At which biaxial strain in the (111) plane does the density of BaSrTi2O6 (Fm-3m) reach 5.22 g/cm³, within 0.01 g/cm³? Calculations with PBE in VASP 6.6.1 answer this. Runs can only be done at 0, +1, +2 and +3 %. Nothing in between is available.

A first run at 0 % gives a value of 5.45 g/cm³. We know that stretching a crystal usually lowers its density. With the value so far too high, the next setting to try is +1 %. It gives 5.37 g/cm³. The linear estimate from the last two runs puts the target near +2.9 %. We run at +3 %, the closest setting, and obtain 5.22 g/cm³. This meets the tolerance, which ends the search after three runs.

For reference, the runs are collected here in the order in which they were carried out.

```
strain (%)  density (g/cm³)
0                      5.45
1                      5.37
3                      5.22
```